**Finding the thickness of a film with (110) faces that gave SrCl2 (fluorite) a set band gap**

Goal: a band gap of 5.59 eV (within 0.01 eV) for SrCl2 (fluorite), to be reached by adjusting the thickness of a film with (110) faces. All runs used HSE06@PBE in GPAW 26.7.0. The crystal structures had been relaxed with r2SCAN before these calculations. We could run the calculations at 7.3, 12.2, 17.1 and 22 Å, and at no other settings.

Run 1 was made at 12.2 Å and gave 5.80 eV. Since the value was too high and one run gave no direction, the next run was placed at 17.1 Å. Result: 5.85 eV. The last step went the wrong way, so the next run was at 7.3 Å, on the other side. It gave 5.59 eV. With 5.59 eV at 7.3 Å, the target was met. Search complete after three runs.